Question: which of 13 crystals of three elements has a mean nearest-neighbour distance of 2.31 Å, within 0.04 Å? The mean nearest-neighbour distance is calculated with r2SCAN+rVV10 in the unnamed code, one candidate at a time. For each candidate the mean atomic mass is available in advance:

| candidate | structure | mean atomic mass (u) |
|---|---|---|
| NbVO5 | Cm | 32 |
| La3YO6 | Cm | 60 |
| GaInSb2 | P3m1 | 107 |
| YGaP2 | P3m1 | 55 |
| Zr2TiTe6 | C2/m | 111 |
| Sc2TeSe2 | R-3m | 75 |
| Li2SnN2 | P-3m1 | 32 |
| Ti2Te2C | I4/mmm | 73 |
| In2Ge2O7 | C2/m | 44 |
| Cu2ReCl6 | R-3 | 58 |
| Al4CoNi | P4/mmm | 38 |
| Sc2TeS2 | R3m | 56 |
| TaVO5 | P2_1/m | 45 |

Among crystals of three elements, earlier results link the two properties. When the mean atomic mass is higher, the mean nearest-neighbour distance is mostly larger. The choice follows this.

First candidate: Sc2TeSe2, giving 2.70 Å.

Too high. Next comes a crystal with a lower mean atomic mass, TaVO5 (45 u). Result: 1.79 Å.

Draw a straight line through the last two results. The target falls at a mean atomic mass of roughly 62 u. Next: La3YO6, with 60 u. It gives 2.34 Å.

The tolerance is met, so this is the crystal we wanted.